**Finding the strain along [0001] under uniaxial stress that gives TiSiC2 (P3m1) a target transverse strain**

At which strain along [0001] under uniaxial stress does the transverse strain of TiSiC2 (P3m1) reach 0.284 %, within 0.030 %? We answer this with PBEsol calculations in Quantum ESPRESSO. The available settings are -1, -0.5, +0.5 and +1 %, and no others can be used for a run.

The starting run at −0.5 % comes out at 0.146 %. So far the result is too low. We know that a crystal that is stretched in one direction usually shrinks across it, and this tells us which side to move to. The next setting is −1 %, and it gives 0.289 %. With this, we are within the tolerance of the target, and no further runs are needed.